# How to find the thickness of a film with (10-10) faces that gives AlN (P6_3/mmc) a wanted ionisation energy

Using PBE in CP2K, we calculate the ionisation energy of AlN (P6_3/mmc) at several settings of the thickness of a film with (10-10) faces, looking for the one that gives 4.734 eV within 0.010 eV. Runs are available at 8.6, 11.4, 14.3 and 17.2 Å and at no other settings.

Our starting point is 11.4 Å, which gives 4.623 eV. We are below the target, so we need a second point to see the trend. At 17.2 Å we get 4.521 eV. We moved away from the target, so the next run is on the other side, at 8.6 Å. The result is 4.741 eV. We are now close enough to the target of 4.734 eV, and the search is complete after three runs.